**Lattice parameter c of Ca4CI4 (I4/mmm) as a function of pressure**

Sought here is the pressure at which Ca4CI4 (I4/mmm) attains a lattice parameter c of 17.58 Å, within 0.03 Å, as calculated with PBEsol in ABINIT. For this search, the permitted settings are 0, 1.5, 3 and 4.5 GPa and no others.

With the first setting, 0 GPa, the value is 17.94 Å. So far the value is too high. Since pressure usually shortens the lattice parameters, the next setting lies on the side that corrects this, and 1.5 GPa gives 17.74 Å. From a linear estimate through the last two runs, the target lies at about 2.7 GPa. The closest setting, 3 GPa, gives 17.57 Å. Since the result falls within the tolerance of the target, the search ends.